A net spin moment per atom of 0.73 μB, within 0.08 μB, is sought among 13 films with (100) faces. Candidates are calculated one after another with PBE in SIESTA 5.4.2. The geometries come from an earlier relaxation with PBEsol.

Earlier calculations give the density of states near the Fermi level of each candidate. The table below lists them.

\begin{tabular}{lrrr}
\hline
candidate & crystal structure & film & DOS within 0.2 eV of the Fermi level (states/eV per atom) \\
\hline
VO2(100) & rutile & 4.5 Å & 0.38 \\
TaVO4(100) & Cmmm & 13.1 Å & 0.41 \\
Ni3Pd2(100) & – & 7 Å, Pd at the surface & 1.64 \\
FeCo2WP2(100) & Pmn2\_1 & 5.4 Å & 0.92 \\
CaMn2Ge2(100) & I4/mmm & 5.9 Å & 0.67 \\
Fe4Ni(100) & C2/m & 5.7 Å & 1.02 \\
FeCo4(100) & C2/m & 7.1 Å & 0.97 \\
MoO2(100) & P4\_2/mnm & 11.5 Å & 0.76 \\
CsFe2SiAs(100) & I4mm & 3.7 Å & 1.06 \\
CaMnBi2(100) & P4/nmm & 9.0 Å & 0.61 \\
TiVO4(100) & I-4m2 & 5.6 Å & 0.28 \\
FeCo(100) & Cmmm & 6.9 Å & 0.98 \\
Mn2SiGe(100) & P2\_1 & 13.7 Å & 0.64 \\
\hline
\end{tabular}

Among films with (100) faces, a higher density of states near the Fermi level mostly goes with a larger net spin moment per atom, according to earlier results. The search made use of this.

1. VO2(100) is calculated first. Its net spin moment per atom comes out as 0.33 μB.
2. The result is too low. The next crystal, Mn2SiGe(100), has a higher density of states near the Fermi level of 0.64 states/eV per atom. It yields 0.73 μB.

This crystal is the one sought. The search needed two runs in total.